Band gap across crystals that contain fluorine: finding a suitable candidate

Among 14 crystals that contain fluorine, we want the one whose band gap lies within 0.20 eV of 5.05 eV. We calculate the band gap for one candidate at a time with PBEsol, using FLEUR MaX-R8.1. Structural relaxation was done separately, with r2SCAN, ahead of the calculations reported here. The candidates and their known mean atomic mass are listed below.

| candidate | structure | mean atomic mass (u) |
|---|---|---|
| Ca3PbF8 | Pm-3m | 40.0 |
| Ag4OF | P2/m | 77.7 |
| Cd2HF3 | Pn-3m | 47.1 |
| Ba2NF | R-3m | 76.9 |
| KBiF4 | R-3m | 54.0 |
| Na2NiF6 | Fm-3m | 24.3 |
| La2HSe2F | P-6m2 | 76.0 |
| BaCuF3 | cubic perovskite | 51.6 |
| ScOF | P2_1/c | 26.7 |
| Sc2In2As3F3 | C2 | 60.1 |
| HfF2 | I4/mmm | 72.2 |
| YOF | R-3m | 41.3 |
| Cs2SiF6 | Fm-3m | 45.3 |
| CsBiF4 | R-3m | 69.6 |

Earlier results for crystals that contain fluorine show that those with a higher mean atomic mass mostly have a smaller band gap. We use this to guide the choice of the next candidate.

1. Starting with Ag4OF, we obtain 0.00 eV.
2. The result falls short, so we pick Ca3PbF8, with a lower mean atomic mass of 40.0 u. Its result is 4.95 eV.

This crystal falls within the tolerance of the target, so the search ends with it.